We seek the pressure at which Ag2O (Pn-3m) attains a density of 7.85 g/cm³ to within 0.04 g/cm³, determining it through PBEsol calculations in VASP. Calculations are available only at 0, 3, 6 and 12 GPa, so the answer has to be drawn from these settings.

A calculation at 3 GPa provides the starting value of 7.63 g/cm³. The result so far was too low, and since pressure raises the density, the next run used 6 GPa, which gave 7.84 g/cm³. As this result falls within the tolerance around the target of 7.85 g/cm³, the search stopped at this point.